Screening silicon vacancies for a given defect formation energy

Here we search 17 silicon vacancies for a defect formation energy of 3.5 eV, allowing 0.3 eV. The calculations use PBE in GPAW and treat one candidate at a time. The table below summarizes the outward shift of the neighbours of each candidate, taken from earlier calculations.

```
candidate     crystal structure                                       defect  mean outward shift of neighbours (Å)
Si2Ge                        Pm   Si vacancy (site 6 of 8), cell of 23 atoms                                 0.340
NiSi2                  fluorite                 Si vacancy, cell of 23 atoms                                 0.047
Si3Ge5                       Cm   Si vacancy (site 1 of 6), cell of 31 atoms                                −0.133
Si5C                       C2/m   Si vacancy (site 4 of 5), cell of 23 atoms                                −0.490
SiGe                         Cm   Si vacancy (site 2 of 6), cell of 35 atoms                                −0.597
SiC                    wurtzite                 Si vacancy, cell of 35 atoms                                 0.188
Si3Ge                      P2/m  Si vacancy (next to 4 Si), cell of 31 atoms                                −0.166
ZrSi5C6                      R3   Si vacancy (site 3 of 3), cell of 23 atoms                                 0.112
Ge2SiN4                      Cc                 Si vacancy, cell of 27 atoms                                 0.133
Si9Ge                        Cm   Si vacancy (site 7 of 9), cell of 29 atoms                                −0.174
Si3Ge4Sn                   P3m1   Si vacancy (site 1 of 6), cell of 47 atoms                                −0.261
Si2SnC3                      Cm   Si vacancy (site 1 of 4), cell of 23 atoms                                 0.469
ZrVSi                    P4/nmm                 Si vacancy, cell of 23 atoms                                −0.010
PtRuSiGe                   P2_1                 Si vacancy, cell of 31 atoms                                −0.055
Si4GeSnC4                  P3m1   Si vacancy (site 3 of 4), cell of 29 atoms                                 0.276
ZrHfSi2O8                 I-4m2   Si vacancy (site 1 of 2), cell of 35 atoms                                 0.076
Si10Ge12SnPb                 P1  Si vacancy (site 6 of 10), cell of 23 atoms                                −0.304
```

In earlier results for silicon vacancies, crystals whose outward shift of the neighbours is larger mostly have a defect formation energy that is higher. This gives us a reasonable order in which to try the candidates.

We begin with the Si vacancy in Si3Ge4Sn, which gives 2.3 eV.

The result is below the target. We therefore choose a candidate with a larger outward shift of the neighbours, namely the Si vacancy in Si3Ge at −0.166 Å, and obtain 3.5 eV.

Since this falls within the tolerance, this crystal is the answer, found after two runs.